Among 17 crystals that contain boron, the task is to identify a crystal whose density equals 9.0 g/cm³ within 0.2 g/cm³. Each candidate in turn is calculated with MACE-MPA-0 in MACE.

The table below lists the candidates together with their mean atomic mass, which is already known.

| candidate | structure | mean atomic mass (u) |
|---|---|---|
| LuB3O6 | C2 | 30.3 |
| B4Sb2PN | R3m | 41.5 |
| NbVBC | R3m | 41.7 |
| Al2MoB2 | Imm2 | 34.3 |
| CrMoB4 | P6/mmm | 31.9 |
| Y2AlBN4 | Cm | 34.0 |
| ScGa2BN4 | P3m1 | 31.4 |
| GePbB2O6 | R-3 | 39.7 |
| LaCr2BO6 | R32 | 35.0 |
| Al2CuB6 | R-3m | 20.3 |
| B4PN3 | Cm | 14.5 |
| Ga2InBP4 | P3m1 | 48.6 |
| B6AsP2N3 | Cm | 20.3 |
| ZrTaB2 | P4/mmm | 73.4 |
| Al2BSb2As | Cm | 63.9 |
| KBe2BO3F2 | R32 | 17.1 |
| YRe2SiB | Cmcm | 100.0 |

The choice was guided by a trend seen in earlier results for crystals that contain boron, namely that a higher mean atomic mass mostly comes with a higher density.

1. Starting with LuB3O6, the calculated density is 4.0 g/cm³.
2. With the result too low, ZrTaB2 is chosen next for its higher mean atomic mass of 73.4 u. It gives 9.1 g/cm³.

With this result the search is complete: this crystal is the one that was looked for, and it took two runs to find it.